Screening crystals of space group C2/c for a given longitudinal speed of sound

Among 14 crystals of space group C2/c, which has a longitudinal speed of sound of 4.16 km/s, within 0.10 km/s? To find out, we calculated the longitudinal speed of sound of one candidate at a time with PET-OMat-S in UPET.

Earlier calculations give the volume per atom of every candidate. These values are collected in the table below.

```
candidate,volume per atom (Å³)
HfTi2N3,10.390
Sr2MnO3,16.487
Pt4B3,12.268
AlCuW2O8,10.916
Pd3Ir,14.998
ZnNiSi2O6,11.251
BiO2,14.897
PdAs2,20.547
TaW2Mo,16.501
ZrTi2N3,10.538
SrNiSi2O6,11.839
Li5HfP3,17.581
Ta2NbC3,11.299
LiAgPtH2,11.299
```

The choice is guided by earlier results for crystals of space group C2/c: those with a larger volume per atom mostly have a lower longitudinal speed of sound. The search begins with ZrTi2N3. Its longitudinal speed of sound is 8.36 km/s. Since the result is too high, we moved to a larger volume per atom and calculated PdAs2 (20.547 Å³), obtaining 4.16 km/s. This crystal is the one we were looking for, and the search ends here.